Which of 11 crystals of space group Pnma has a density of 6.9 g/cm³, within 0.1 g/cm³? The density is calculated for one candidate at a time with CHGNet 0.3.0 in the chgnet package.

Known values of mean atomic mass for the candidates:

```
candidate,mean atomic mass (u)
Cs2Se,115
MnCoP,48
LiMnAsO4,29
ScGaO3,33
Al2GeO4F2,25
MnP,43
NbMnP,60
VCoSi,46
Ca2SiO4,25
NiGe,66
FeP,43
```

For crystals of space group Pnma, previous results link a higher mean atomic mass to a higher density in most cases, which informs the next choice. The search starts with LiMnAsO4, which gives 3.9 g/cm³. To bring the value up, NiGe is taken next, with a higher mean atomic mass of 66 u. It gives 8.0 g/cm³. A straight line through the last two results puts the target at a mean atomic mass of about 56 u. Of the remaining candidates, NbMnP comes nearest, with 60 u. It gives 7.5 g/cm³. Joining the last two results by a straight line, the target corresponds to a mean atomic mass near 53 u. Next is MnCoP, at 48 u, giving 7.1 g/cm³. To bring the value down, VCoSi is taken next, with a lower mean atomic mass of 46 u. It gives 6.3 g/cm³. After five runs, no match was found. The results so far and the rule that guided the search place the wanted mean atomic mass between 46 u and 48 u, and no untried candidate falls in that range. The closest result was that of MnCoP, at 7.1 g/cm³.